Number of layers as a means of setting the minimum direct gap of HfS2 (CdI2 type)

We determine the number of layers at which the minimum direct gap of HfS2 (CdI2 type) reaches 2.31 eV to within 0.01 eV, using r2SCAN+D3(BJ) calculations in VASP 6.6.1. Runs are available exclusively at 1, 2, 3 and 4 layers, and no intermediate settings were examined.

The search begins at 2 layers, where the value is 2.39 eV. The value is too high. Since one run alone does not show which way to proceed, a further run is made at 4 layers, which yields 2.27 eV. The runs at 2 layers and 4 layers lie on either side of the target, so 3 layers is tried next and yields 2.31 eV. The result agrees with 2.31 eV to within the tolerance, so the search ends here, after three runs in total.

The runs described above are listed below in the order in which they were carried out.

| layers | minimum direct gap (eV) |
|---|---|
| 2 | 2.39 |
| 4 | 2.27 |
| 3 | 2.31 |